This search covers 15 crystals that contain iridium. The target is a Fermi velocity of 2.7 ×10⁵ m/s, within 0.3 ×10⁵ m/s. We run r2SCAN+rVV10 in VASP 6.6.1 for one candidate at a time.

Earlier calculations give the mean nearest-neighbour distance of each candidate. The table lists them.

```
candidate,structure,mean nearest-neighbour distance (Å)
HfIr3,Cu3Au type,2.783
Al3Ir,Pmm2,2.652
IrTeO,P3m1,2.353
CuIr,P4/mmm,2.629
LiIr2Sn,Heusler,2.664
Al2Ir,I4/mmm,2.620
IrTe2,CdI2 type,2.659
NbIr3,Cu3Au type,2.762
TaCo2Ir,P4/mmm,2.621
IrRu,WC type,2.671
NiIrRu2,P-6m2,2.574
Al3Ir,Cu3Au type,2.714
VIr3,Cu3Au type,2.694
IrPb,NiAs type,2.773
ZrIr3,Cu3Au type,2.795
```

This rule holds for crystals that contain iridium in earlier results: if the mean nearest-neighbour distance is larger, the Fermi velocity is mostly higher too. It guides the search.

For LiIr2Sn, the first candidate, the Fermi velocity is 10.4 ×10⁵ m/s. This is too high. So we pick a crystal with a smaller mean nearest-neighbour distance: IrTeO, with 2.353 Å. It gives 2.5 ×10⁵ m/s. The search ends here, after two runs. This is the crystal we looked for.